### Choosing one of the crystals of four elements by its transverse speed of sound

My aim was to find a crystal among 8 crystals of four elements with a transverse speed of sound of 1.6 km/s, allowing a deviation of 0.1 km/s. Each candidate was calculated separately with PET-OMat-S in UPET.

From earlier calculations, I already knew the mean nearest-neighbour distance of each candidate. These values are listed here:

| candidate | mean nearest-neighbour distance (Å) |
|---|---|
| Co2Cu2AsP (P4mm) | 2.28 |
| NaLiIn2Se4 (C222_1) | 2.63 |
| Nb3Co2NiRu6 (Pmm2) | 2.67 |
| Hg4TeSeS2 (Pmm2) | 2.66 |
| Pb6Te3Se2S (C2/m) | 3.12 |
| ScAl2RuO6 (R3) | 1.92 |
| Al5CoNi3Ru (Amm2) | 2.50 |
| Ti2FeNiSn2 (P-4m2) | 2.58 |

For crystals of four elements, earlier results suggest that the transverse speed of sound is mostly lower when the mean nearest-neighbour distance is larger. I used this rule to pick candidates.

For ScAl2RuO6, the first candidate, I got a transverse speed of sound of 4.1 km/s.

This was too high, so I chose a crystal with a larger mean nearest-neighbour distance next: Nb3Co2NiRu6, whose mean nearest-neighbour distance is 2.67 Å. It gave 3.2 km/s.

The value was too high. I therefore picked Pb6Te3Se2S, with a larger mean nearest-neighbour distance of 3.12 Å, and got 1.6 km/s.

I found that Pb6Te3Se2S reaches 1.6 km/s, which meets the target, so the search ended here after three runs.